Finding the strain along [110] under uniaxial stress that gives BaSn2PbO6 (P4/mmm) a target density

At what strain along [110] under uniaxial stress does BaSn2PbO6 (P4/mmm) reach a density of 8.08 g/cm³, within 0.01 g/cm³? I worked it out with r2SCAN calculations in VASP 6.6.1. Keep in mind that I can only compute at -1.6, -0.8, 0, +0.8 and +1.6 %.

I started at −0.8 % and got 8.15 g/cm³.

So far the value is too high. We know that stretching a crystal usually lowers its density, so the next setting I tried was +0.8 %. It gave 8.09 g/cm³.

That is within the tolerance, so I stopped there.